Among 15 crystals that contain germanium, which one has an elastic constant C11 of 106 GPa, to within 10 GPa? Each candidate is calculated in turn with SevenNet-l3i5, using SevenNet. Earlier calculations have already provided the mean nearest-neighbour distance for all the candidates, which are listed here.

```
candidate           mean nearest-neighbour distance (Å)
AuHg2PtGe2 (R-3m)                                2.7184
Ge3Pb (P-4m2)                                    2.5789
HfTiSiGeO8 (I-4m2)                               1.7580
NiRuGe2 (P4/mmm)                                 2.5739
Ti2GeSnO6 (Fm-3m)                                2.1192
Co3NiSi3Ge (R3)                                  2.3465
TaSi7Ge4C4 (P3m1)                                2.1362
Si8Ge3Sn (P3m1)                                  2.4138
Al2Ni9Ge (P4/mmm)                                2.5134
Co5Si3Ge2 (P4/mmm)                               2.4224
NiIrGe (P4/nmm)                                  2.3802
GePb (wurtzite)                                  2.7865
Sc2NiGeN4 (P-6m2)                                1.9876
Si5Ge6Sn (P3m1)                                  2.4459
Ni4PtGe (P-6m2)                                  2.4089
```

To guide the choice, we rely on earlier results for crystals that contain germanium: where the mean nearest-neighbour distance is larger, the elastic constant C11 is mostly lower. For Ge3Pb, the first candidate, the calculated elastic constant C11 is 66 GPa. To bring the value up, we pick a crystal with a smaller mean nearest-neighbour distance: Si5Ge6Sn, at 2.4459 Å. This gives 113 GPa. The target of 106 GPa is met within the tolerance, so this is the crystal we wanted.